Tuning the band gap of W3MoS8 (P-6m2) by pressure

At what pressure does the band gap of W3MoS8 (P-6m2) reach 0.83 eV, within 0.02 eV? Calculations with r2SCAN in Quantum ESPRESSO 7.5 were used to find out. The crystal structures were relaxed beforehand with PBE+D3(BJ), a different method from the one used for the values here. Calculations are available only at the following settings: 0, 1.5, 3 and 6 GPa.

At 6 GPa, the starting point, the result is 0.63 eV.

The first run sat at one end of the available settings and its value came out too low. That leaves only the settings on one side, so the next run uses 1.5 GPa, which gives 0.84 eV.

The search is finished: the result lies within the tolerance, reached in two runs.